The question: which of 13 crystals that contain sodium has a band gap of 0.874 eV, within 0.100 eV? The band gap is calculated with WC in GPAW, for one candidate at a time. Structural relaxation was done first, with PBE, not with the method used for the values here. The mean atomic mass of each candidate is known in advance. Here it is.

```
candidate           mean atomic mass (u)
NaLiBr2 (P4/mmm)                   47.43
Na2Hg (I4/mcm)                     82.19
NaLiNb2O6 (R3)                     31.17
Na5LiS6 (Amm2)                     26.19
BaNa2MgPNO8 (P3)                   27.18
Na2NbSbO6 (R3)                     35.66
NaLi4Ag3S4 (P-43m)                 41.88
Na2MnCl4 (Pbam)                    34.67
NaBiTeSe (R3m)                    109.64
NaAuO2 (C2/m)                      62.99
NaNbO3 (P4/mbm)                    32.78
NaLi4Tl3S4 (P-43m)                 66.01
NaBiO2 (P6_3/mmc)                  65.99
```

We use a rule from earlier results for crystals that contain sodium. A higher mean atomic mass usually comes with a smaller band gap. This guides the choice. We begin with NaNbO3. It gives 1.598 eV. This is above the target. Next comes NaLiBr2, whose mean atomic mass is higher: 47.43 u. It gives 2.812 eV. NaLiBr2 does not follow the rule of thumb. Its result is further from the target. Other things besides the mean atomic mass matter, so we press on. A higher mean atomic mass should bring the value down. So we try Na2Hg, at 82.19 u. The result is 0.000 eV. Drawing a straight line through the last two results suggests a mean atomic mass of about 71.39 u. Next is NaLi4Tl3S4, which comes nearest with 66.01 u. It returns 0.856 eV. This is the crystal we were looking for.